### Screening crystals of two elements for a set density

Candidate by candidate, PBE calculations in VASP 6.6.1 test 10 crystals of two elements for a density within 0.300 g/cm³ of 5.555 g/cm³.

The mean atomic mass of every candidate is already known, as the table below lists.

| candidate | mean atomic mass (u) |
|---|---|
| GaAs (zinc blende) | 72.32 |
| Fe3Pt (Cu3Au type) | 90.65 |
| Al3Pt (P4/mmm) | 69.01 |
| Co3Rh (Pmm2) | 69.93 |
| Ce3Al (P6_3/mmc) | 111.84 |
| Zr2Cd (I4/mmm) | 98.29 |
| Si5Pb3 (R3m) | 95.25 |
| Fe2S3 (R-3c) | 41.57 |
| Au2Pd (Cmcm) | 166.79 |
| Al2O3 (Pna2_1) | 20.39 |

For crystals of two elements, earlier results link the two properties: where the mean atomic mass is higher, the density is mostly higher too. That pattern steers the search.

For Ce3Al, the first candidate, the calculation returns 7.203 g/cm³.

To bring the value down, we try Si5Pb3, with a mean atomic mass of 95.25 u, which is lower. It returns 5.653 g/cm³.

Si5Pb3 gives 5.653 g/cm³, close enough to 5.555 g/cm³, so we stop here.